At which thickness of a film with (110) faces does the minimum direct gap of NaNO2 (Imm2) come to 3.02 eV, within 0.01 eV? Calculations with revTPSS, performed in VASP 6.6.1, are used to answer this. Prior to these calculations, all structures were relaxed with r2SCAN. Calculations are available only at the following settings: 6.1, 9.1, 12.1 and 15.2 Å.

At 9.1 Å, the initial run gives 2.82 eV.

The result lies below the target. To establish the direction, a second run is carried out at 6.1 Å, which yields 3.02 eV. The result agrees with the target of 3.02 eV within the tolerance, so no further runs are needed.